Finding the biaxial strain in the (0001) plane that gives SiGe6Sn3 (R3m) the volume per atom we want

Here is how I looked for the biaxial strain in the (0001) plane that brings the volume per atom of SiGe6Sn3 (R3m) to 26.582 Å³, within 0.030 Å³. All runs used GFN1-xTB in tblite 0.8.0. Only -1, -0.5, 0, +0.5 and +1 % are available as settings for these runs.

Starting at -1 %, the calculation gave 26.122 Å³. With the current value too low, and given that stretching a crystal usually gives it more volume, the sensible next step was 0 %. It produced 26.437 Å³.

Drawing a straight line through the last two results puts the target near +0.46 %, so I went to the closest setting, +0.5 %, and got 26.597 Å³. Since that falls inside the tolerance, no further runs were needed. In total it took three runs.